# Searching crystals of space group Pm that contain phosphorus for a wanted Young's modulus

The task is to find a crystal among 11 crystals of space group Pm that contain phosphorus whose Young's modulus is 91 GPa. A deviation of 2 GPa is allowed. We calculate one candidate after another with PET-MAD-S 1.6 in UPET. Earlier calculations give the volume per atom of every candidate. These values are listed below.

```
candidate      volume per atom (Å³)
AlGa7SbAs5P2                 22.880
In4BiSbP2                    30.734
Al12Sb2As9P                  23.736
Ga4In2As5P                   24.191
AlIn4SbAsP3                  26.837
Zr4Al2SbP                    19.601
Ga10SbAs2P7                  21.507
Ca12As3PN4                   21.184
Ga6Sb3AsP2                   24.828
AlGa5As3PN2                  18.135
Al2In8SbAs3P6                26.235
```

Earlier results for crystals of space group Pm that contain phosphorus show a trend. Those with a larger volume per atom mostly have a lower Young's modulus. We use this to choose the next candidate. Ga10SbAs2P7 is calculated first. Its Young's modulus is 111 GPa. The result is above the target. The next candidate should have a larger volume per atom. We take Ga4In2As5P, whose volume per atom is 24.191 Å³. It gives 90 GPa. The result is close enough to the target. This crystal is the answer.